The search covers 15 crystals with the antifluorite structure and stops at one whose product of resistivity and mean free path is 8.48 ×10⁻¹⁶ Ω m², within 0.20 ×10⁻¹⁶ Ω m². Calculations use PBEsol in VASP, one candidate per run.

Values of the volume per atom, known from earlier calculations, are available for every candidate:

```
candidate,volume per atom (Å³)
Li2Pb,23.6
In2Pb,31.8
Ga2Au,18.8
Li2Sn,22.6
Mg2Sb,26.8
Ir2N,12.5
Al2Au,18.0
Rh2P,13.7
Fe2P,11.4
Ir2P,14.2
Ag2Pb,23.6
Co2P,11.0
In2Au,23.3
Ni2P,11.6
Ti2Co,15.5
```

The choice of candidate follows a trend from earlier results for crystals with the antifluorite structure: where the volume per atom is larger, the product of resistivity and mean free path is mostly larger as well.

Calculation of Li2Pb comes first and gives 10.63 ×10⁻¹⁶ Ω m².

Too high. The next candidate, Ga2Au, has a smaller volume per atom of 18.8 Å³ and gives 10.27 ×10⁻¹⁶ Ω m².

Since the value is above the target, a crystal with a smaller volume per atom is chosen next. This is Ti2Co, at 15.5 Å³, and it gives 8.38 ×10⁻¹⁶ Ω m².

With this value inside the tolerance, the crystal is the one sought, and the workflow finishes after three runs.